Screening crystals that contain boron by maximum zone-centre phonon frequency without LO shift

Which of 14 crystals that contain boron attains a maximum zone-centre phonon frequency without LO shift of 740.69 cm⁻¹, within a tolerance of 30.00 cm⁻¹? Candidates are calculated in turn, at the PET-OMAD-S level in UPET.

Earlier calculations give the bulk modulus of each candidate, as listed in the table below.

```
candidate  structure  bulk modulus (GPa)
AlBAsN           R3m              146.85
GaB2P3         I-4m2              127.28
Ga2BSbAs2       P3m1               73.51
InBSbN           R3m               95.64
B7PN6          I-4m2              318.38
Al6GaBN8       P-42m              208.48
InB3Sb4         Pmm2               80.05
Re3WB8          Imm2              316.79
CaB6           Pm-3m              141.96
InB2N3          P3m1              223.85
In2BAsP2        Imm2               77.73
CuBSe2          P3m1               85.89
SrTiB4C4        P4/m              166.13
ZnB12C2         R-3m              198.02
```

Which candidate to try is decided with reference to crystals that contain boron, for which earlier work shows that a higher bulk modulus is mostly accompanied by a higher maximum zone-centre phonon frequency without LO shift.

For ZnB12C2, the first crystal calculated, the maximum zone-centre phonon frequency without LO shift is 1090.23 cm⁻¹. To lower the result, a candidate with a lower bulk modulus is needed, and InB3Sb4 (80.05 GPa) is calculated next, giving 603.39 cm⁻¹. Of the candidates not yet calculated, GaB2P3, with a bulk modulus of 127.28 GPa, lies nearest to the linear estimate of 113.32 GPa. It gives 720.61 cm⁻¹. This is the crystal that was looked for, and no further candidates need be examined.